The aim is to find, among 9 crystals that contain scandium, one whose effective hole mass comes to 1.899 mₑ, within 0.060 mₑ. I ran r2SCAN in VASP for one candidate at a time. Each candidate's band gap is known from earlier calculations and is given in the following table.

| candidate | band gap (eV) |
|---|---|
| LaSc4InN6 (C2/m) | 1.26 |
| Sc4GaN5 (I4/m) | 0.96 |
| Sc5In3N8 (P3m1) | 1.25 |
| ScSiO (R-3m) | 0.34 |
| Sc2TaNbO8 (P1) | 3.49 |
| ScInN2 (I-42d) | 2.24 |
| Y5Sc3In4N12 (I-4m2) | 0.90 |
| ScAlSnPbO6 (R3) | 2.81 |
| ScInN2 (I4_1/amd) | 1.88 |

I chose candidates using a trend from earlier results for crystals that contain scandium. Within this group, a larger band gap is mostly accompanied by a larger effective hole mass.

First I calculated Sc4GaN5 and got 0.404 mₑ.

The value lies below the target, so I went on to ScAlSnPbO6, whose band gap is larger (2.81 eV). It gave 1.879 mₑ.

This crystal is the one I was looking for, so the search ends here.